Among 8 crystals of four elements, one with an effective hole mass of 3.5 mₑ, within 0.1 mₑ, was sought. Candidates were calculated one after another with r2SCAN+D3(BJ)-ATM in the unnamed code. The crystal structures had been relaxed with PBEsol before these calculations. For reference, the candidates' band gaps from earlier calculations were as follows.

```
candidate,structure,band gap (eV)
MgZnHgTe3,C222_1,1.38
LaScTa2O8,Cm,3.92
LaScNb2O8,Cm,3.39
AlGa2In2As5,R3m,0.42
SrCaAsI,Pmm2,1.10
ZrHf2Si3N8,P1,3.10
NaLiGa2Se4,C222_1,2.46
MgZnHgTe3,C222,1.21
```

For crystals of four elements, earlier results indicated that the effective hole mass was mostly larger when the band gap was larger. Candidates were picked on that basis. First, NaLiGa2Se4 was calculated. Its effective hole mass came out as 0.6 mₑ. Since the value fell short of the target, LaScNb2O8 was chosen for its larger band gap of 3.39 eV. Its result was 3.6 mₑ. With this result inside the tolerance, the crystal was identified and no further candidates were examined. The search used two runs.